### Ag2O (Pn-3m): the pressure that gives a chosen mean nearest-neighbour distance

The question here is the pressure at which the mean nearest-neighbour distance of Ag2O (Pn-3m) comes to 1.99 Å, within 0.01 Å. It is answered by calculations with r2SCAN in VASP. Calculations can be done at 0, 3, 6 and 12 GPa and at no other setting.

A first calculation at 3 GPa yields 2.04 Å. It is known that pressure usually brings the atoms closer together. With the current value too high, the search continues at 6 GPa, which yields 2.02 Å.

A linear estimate from the last two runs puts the target at about 10.5 GPa. The nearest available setting, 12 GPa, gives 1.99 Å. With this value the target of 1.99 Å is met, and no further run is needed.